# Searching among films that contain tantalum for a chosen surface energy

Here 11 films that contain tantalum are screened for a surface energy of 2.7 J/m², within 0.1 J/m². The surface energy of each candidate is computed separately with PBE in VASP 6.6.1.

The candidates are listed below together with their mean nearest-neighbour distance. Each value is taken from earlier calculations.

| candidate | crystal structure | film | mean nearest-neighbour distance (Å) |
|---|---|---|---|
| TaAl(10-10) | R-3m | 4.2 Å | 2.700 |
| TiTaN(100) | Cmmm | 10.5 Å | 2.087 |
| TaCu(10-10) | R-3m | 4.8 Å | 2.614 |
| TaVO4(100) | Cmmm | 13.2 Å | 1.932 |
| TiTaSi2(100) | Cmmm | 3.6 Å | 2.549 |
| TaNb3Ru4(010) | Cmmm | 6.0 Å | 2.620 |
| TaMo(010) | Cmmm | 7.0 Å | 2.754 |
| TaWO4(010) | Cmmm | 10.6 Å | 1.985 |
| TaNbO5(100) | Pmn2_1 | 7.7 Å | 1.866 |
| Ta2Mo(001) | Fmmm | 13.6 Å | 2.703 |
| TaNbAsP(11-20) | P3m1 | 10.1 Å | 2.521 |

The choice of candidates rests on earlier results for films that contain tantalum. In these, the surface energy is mostly higher where the mean nearest-neighbour distance is larger.

Beginning with TaCu(10-10), the calculated surface energy is 1.8 J/m².

Since the result is too low, TaMo(010) is chosen next for its larger mean nearest-neighbour distance of 2.754 Å. It yields 2.6 J/m².

With this result, the target of 2.7 J/m² is met within the tolerance. The crystal sought has thus been found.